Screening the minimum direct gap of crystals of space group I-42m

The search covers 11 crystals of space group I-42m, looking for a minimum direct gap of 2.7 eV with a tolerance of 0.1 eV. Each candidate is calculated separately with HSE06 in VASP. The following table collects the formation energy of each candidate from earlier calculations.

```
candidate   formation energy (eV/atom)
Mg2InCuS4                        −1.08
MgAg2GeTe4                       −0.37
Cu2HgSiS4                        −0.51
InCd2CuSe4                       −0.67
Mg2AlCuSe4                       −1.11
InCd2AuSe4                       −0.57
Mg2AlAgSe4                       −1.10
InCd2AgSe4                       −0.66
MgZn2CdS4                        −1.03
NaInCd2Se4                       −0.84
AlAgHg2S4                        −0.55
```

The choice is guided by earlier results for crystals of space group I-42m: in these, a higher formation energy mostly comes with a smaller minimum direct gap.

First, Cu2HgSiS4 is calculated, giving a minimum direct gap of 1.7 eV. The next candidate, NaInCd2Se4, has a lower formation energy of −0.84 eV/atom, chosen because the last result was too low. Its result is 1.9 eV. A value that is too low calls for a lower formation energy, so Mg2InCuS4, whose formation energy is −1.08 eV/atom, is calculated next, giving 2.5 eV. This is too low, so a crystal with a lower formation energy is next: Mg2AlCuSe4, with −1.11 eV/atom. It gives 2.7 eV. This is the crystal sought, and the search ends.